Among 11 crystals of space group C222 that contain phosphorus, the task is to find one with a lattice parameter a of 5.64 Å, within 0.02 Å. Candidates were run with GFN1-xTB in tblite, one by one. For each candidate the mean atomic mass is already known. It is listed here.

```json
[
  {"candidate": "In6P5N", "mean atomic mass (u)": 71},
  {"candidate": "Ga3AsP2", "mean atomic mass (u)": 58},
  {"candidate": "Al4Ga2SbAs4P", "mean atomic mass (u)": 58},
  {"candidate": "AlGaInP3", "mean atomic mass (u)": 51},
  {"candidate": "Al4Ga2As4PN", "mean atomic mass (u)": 49},
  {"candidate": "AlGa2In3P6", "mean atomic mass (u)": 58},
  {"candidate": "In3AsP2", "mean atomic mass (u)": 80},
  {"candidate": "Al4GaInP6", "mean atomic mass (u)": 40},
  {"candidate": "Al3AsP2", "mean atomic mass (u)": 36},
  {"candidate": "Al6P5N", "mean atomic mass (u)": 28},
  {"candidate": "In3As2P", "mean atomic mass (u)": 88}
]
```

Among crystals of space group C222 that contain phosphorus, a higher mean atomic mass has mostly gone with a larger lattice parameter a in earlier results, and the search uses this.

The search begins with In6P5N, which gives 5.85 Å. Since the value is too high, the next candidate should have a lower mean atomic mass. That is AlGaInP3, at 51 u, and it yields 5.70 Å. Drawing a straight line through the two most recent results gives a mean atomic mass of roughly 43 u. Among those left, Al4GaInP6 (40 u) is nearest, and its result is 5.65 Å. So this is the crystal we were after, and no further candidates need checking.